Among 8 crystals of the CsCl type that contain magnesium, one with a density of states near the Fermi level of 1.03 states/eV per atom, within 0.03 states/eV per atom, is wanted. The calculations are done with r2SCAN in VASP 6.6.1, candidate by candidate.

The volume per atom of each candidate is known from earlier calculations and is listed below.

```
candidate	volume per atom (Å³)
MgAu	17.4
MgZn	17.3
LuMg	25.7
MgCu	15.1
MgAg	18.0
MgPt	15.4
LaMg	31.5
MgTl	24.0
```

In earlier results for crystals of the CsCl type that contain magnesium, the volume per atom and the density of states near the Fermi level mostly rise together, so a larger volume per atom points to a higher density of states near the Fermi level. This guides the choice. First, we calculate MgTl. The result is 0.34 states/eV per atom. Since the result is below the target, we look for a larger volume per atom. LaMg, at 31.5 Å³, gives 1.02 states/eV per atom. That is close enough to 1.03 states/eV per atom, and the search among the crystals is complete.